### HfO2 (P4_2/nmc): determination of the biaxial strain in the (001) plane that yields a specified band gap

The target is a band gap of 4.384 eV ± 0.020 eV for HfO2 (P4_2/nmc). The biaxial strain in the (001) plane is varied, and each setting is evaluated with PBE in Quantum ESPRESSO. Runs can be carried out at -1, 0, +1 and +2 % and at no other settings.

An initial calculation at -1 % resulted in 4.746 eV. A value that was too high was obtained with the first run, which used an extreme setting. Settings on one side only are left to be tried. +1 % was run next and yielded 4.590 eV.

The change was in the right direction but insufficient, and +2 % was therefore tried next, yielding 4.381 eV. The target of 4.384 eV is thereby met within the tolerance, and the search was stopped. If exactly 4.384 eV is required, interpolation between the runs gives a setting of about +1.99 %.